A target shear modulus among crystals that contain antimony

Among 12 crystals that contain antimony, we look for one with a shear modulus of 24.6 GPa ± 0.8 GPa. Candidates are calculated one by one with optB88-vdW in CP2K.

Earlier calculations give the mean nearest-neighbour distance of each candidate:

\begin{tabular}{lrr}
\hline
candidate & structure & mean nearest-neighbour distance (Å) \\
\hline
ZnGeSbP & I2\_12\_12\_1 & 2.494 \\
AlIn2Sb2P & I-4m2 & 2.669 \\
GeSb2Te2S2 & R3m & 2.861 \\
Al6Sb3As2P & Cm & 2.501 \\
AlGa3Sb3P & R3m & 2.547 \\
Al3GaSb3P & R3m & 2.544 \\
AlGaSbP & Pmm2 & 2.496 \\
Ba3SrBiSb & Pmmm & 3.592 \\
BiSbTeSe2 & R3m & 2.972 \\
Ba3SrSb2 & Immm & 3.559 \\
In2SbAs & R3m & 2.743 \\
BiSbBr6 & R3 & 2.882 \\
\hline
\end{tabular}

Earlier calculations on crystals that contain antimony show mean nearest-neighbour distances and shear moduli mostly moving in opposite directions: a larger mean nearest-neighbour distance tends to come with a lower shear modulus. The search relies on this.

For Ba3SrSb2, the first candidate, the calculated shear modulus is 15.3 GPa.

The result lies below the target. A crystal with a smaller mean nearest-neighbour distance comes next, BiSbTeSe2 (2.972 Å), and gives 20.4 GPa.

The last result is below the target, so GeSb2Te2S2 follows, whose mean nearest-neighbour distance of 2.861 Å is smaller. It yields 19.3 GPa.

GeSb2Te2S2 goes against the rule of thumb, since its result lies further from the target. The mean nearest-neighbour distance alone does not decide the outcome. To raise the value, the next choice has a smaller mean nearest-neighbour distance: AlIn2Sb2P, with 2.669 Å, giving 24.5 GPa.

With this result, the crystal fits the target of 24.6 GPa, and no further candidates are needed. The search took four runs.